## Adjusting thickness of a film with (001) faces to reach a chosen electron affinity in AlN (rock salt)

Goal: an electron affinity of 1.056 eV (within 0.010 eV) for AlN (rock salt), to be reached by adjusting the thickness of a film with (001) faces. All runs used r2SCAN in VASP. We could run the calculations at 6.1, 10.1, 14.2 and 18.2 Å, and at no other settings.

Run 1 was made at 6.1 Å and gave 1.263 eV. The result of the first run, made at an end of the range of settings, was too high. That left only the settings on one side. 10.1 Å was tried next and gave 1.057 eV. The result lay within the tolerance, so the search stopped there.